### Search over biaxial strain in the (001) plane for a target mean nearest-neighbour distance of WSi2 (I4/mmm)

The target was a mean nearest-neighbour distance of 2.586 Å, within 0.001 Å, for WSi2 (I4/mmm), to be reached by choosing the biaxial strain in the (001) plane. The calculations were done with r2SCAN in VASP. No runs were possible at settings other than -0.5, 0, +0.5 and +1 %.

The starting point was -0.5 %, where the value came out as 2.593 Å.

Starting from an extreme setting gave a value that was too high. With every remaining setting on one side, +0.5 % was tried next, and the result was 2.586 Å.

Since this lay within the tolerance, the search was complete.